Finding the right strain along [001] under uniaxial stress for the volume per atom of Ba2ZrTiO6 (P4/mmm)

Which strain along [001] under uniaxial stress puts the volume per atom of Ba2ZrTiO6 (P4/mmm) at 14.367 Å³, allowing 0.009 Å³ either way? Runs with MACE-MPA-0 in MACE 0.3.16 provide the answer. Runs were possible at a fixed set of values, namely 0, +0.8, +1.6 and +2.4 %.

The first run, at 0 %, gives 14.307 Å³.

A known effect guides the next step: stretching a crystal usually gives it more volume. The value so far is too low. So the search moves to +1.6 %. That run gives 14.423 Å³.

A straight line through the last two runs reaches the target at about +0.83 %. The nearest available setting is +0.8 %, which gives 14.365 Å³.

This result is close enough to the target of 14.367 Å³. The search is over after three runs.

The runs are gathered in the table that follows. Their order matches the order in which they were made.

| strain (%) | volume per atom (Å³) |
|---|---|
| 0 | 14.307 |
| 1.6 | 14.423 |
| 0.8 | 14.365 |